### Searching crystals that contain antimony for a target minimum direct gap

The goal is a minimum direct gap of 0.78 eV, within 0.04 eV, among 14 crystals that contain antimony. We calculate candidates one by one with r2SCAN in the unnamed plane-wave code. We relax the crystal structures with rVV10 before these calculations.

The following table gives the mean atomic mass, known in advance, for each candidate.

```
candidate          mean atomic mass (u)
Sc3GeSbS7 (P3m1)                     46
ScGeSbTe4 (R3m)                     107
AlB3Sb4 (Amm2)                       68
GeBiSb3S7 (P3m1)                     73
GeBiSb3Te7 (P3m1)                   128
BiSbAs2O8 (Pm)                       51
GeSnSb4Se8 (R-3m)                    94
InGe2SbTe5 (P3m1)                   113
GeBiSb3Se7 (P3m1)                   100
BSbN2 (C2/m)                         40
In3GeSbS7 (P3m1)                     64
ScGeSbS4 (R3m)                       53
GeBi3SbS7 (P3m1)                     87
SnSb2Te4 (R-3m)                     125
```

The choice of candidates follows earlier results for crystals that contain antimony, in which those with a higher mean atomic mass mostly show a smaller minimum direct gap.

For SnSb2Te4, the first candidate, we get 0.27 eV. Since the value is too low, we try ScGeSbTe4, which has a lower mean atomic mass (107 u). It gives 0.24 eV. ScGeSbTe4 moves the result away from the target, which shows the limits of the mean atomic mass as a guide. Since the value is too low, we try GeBi3SbS7, which has a lower mean atomic mass (87 u). It gives 0.79 eV. This crystal matches the target of 0.78 eV, and the search ends.